Adjusting strain along [0001] under uniaxial stress to reach a specified density in SiC (P3m1)

At which strain along [0001] under uniaxial stress does the density of SiC (P3m1) reach 3.24 g/cm³, within 0.01 g/cm³? Calculations with PET-OMat-S in UPET are used to find it. The available settings are -3.6, -2.4, -1.2 and 0 %, and runs at any other setting are not possible.

A first calculation at -1.2 % yields 3.21 g/cm³.

The result so far is too low, and stretching a crystal usually lowers its density. This points to -2.4 %. Result: 3.24 g/cm³. This is within the tolerance, and the search ends after two runs.